The goal is a volume per atom of 12.1 Å³, within 0.7 Å³. The candidates are 15 crystals that contain indium. We compute them one by one using PET-OMat-S in UPET 0.3.1. One thing is known in advance: the mean atomic mass. This table gives it for each candidate.

```
candidate	structure	mean atomic mass (u)
Sc4AlInOs2	Pmmm	88
In2Cu3Ag3	Pmm2	93
In8SbAs2P5	R3m	84
Li4In2CoPd	R3m	53
Sc7InN8	C2/m	34
YScInN3	I4mm	48
GaInSbP	R3m	84
ScInS3	P6_3/mmc	51
ScInN2	Pmc2_1	47
Al5InAs2N4	Cm	38
In3CoNi2	Cmmm	87
MgIn2Se4	I-42m	81
GaIn3Sb2AsP	Pm	95
In3Ag5	Amm2	110
In4Cu3Sn	P4mm	96
```

Among crystals that contain indium, earlier results link the two properties. A higher mean atomic mass mostly comes with a larger volume per atom. That guides the next choice.

1. Take Li4In2CoPd first. It gives 15.6 Å³.
2. The value is above the target. Next comes a crystal with a lower mean atomic mass: Al5InAs2N4, at 38 u. Its result is 15.0 Å³.
3. That is too high. So we want a crystal whose mean atomic mass is lower. We take Sc7InN8, with a mean atomic mass of 34 u. It gives 11.7 Å³.

This is close enough to 12.1 Å³. So this crystal is the one we wanted.